Calculations with PET-MAD-S 1.6 in UPET 0.3.1, carried out for one candidate at a time, are used to find which of 10 crystals that contain zirconium has a shear modulus of 125.3 GPa within 3.0 GPa.

Values of formation energy for the candidates, obtained in earlier calculations, are collected in the table below.

```
candidate   structure  formation energy (eV/atom)
MgZr4GeC2       P-6m2                     -0.7540
ZrTiCS            R3m                     -1.4566
MgZrN2           P3m1                     -1.5496
Zr2HfCN2         Immm                     -1.7287
Zr3W3Sb2          R32                     -0.0344
ZrAlPd           Imma                     -0.7769
ZrHf5Al2N2         Cm                     -1.0517
ZrWSi4           C2/m                     -0.3197
ZrHfTiN3         P2/m                     -1.9387
ZrTiNb2N4        C2/m                     -1.5730
```

Earlier results for crystals that contain zirconium show that those with a higher formation energy mostly have a lower shear modulus. This trend guides the choice of candidates. The initial calculation, for ZrHfTiN3, yields 138.5 GPa. The value lies above the target. The search therefore moves to Zr2HfCN2, with a higher formation energy of -1.7287 eV/atom, and obtains 152.4 GPa. Contrary to the guide, the result for Zr2HfCN2 lies further from the target. The formation energy alone does not decide the outcome, so the search proceeds. Since the result is too high, ZrHf5Al2N2 is chosen next for its higher formation energy (-1.0517 eV/atom). Its calculation yields 91.7 GPa. A straight line through the last two results places the target at a formation energy of about -1.4264 eV/atom. Of the remaining candidates, ZrTiCS comes closest (-1.4566 eV/atom) and gives 109.1 GPa. As the result falls short of the target, the next candidate has a lower formation energy. This is ZrTiNb2N4, at -1.5730 eV/atom, which gives 126.2 GPa. This crystal thus meets the target of 125.3 GPa within the tolerance and ends the search after five runs.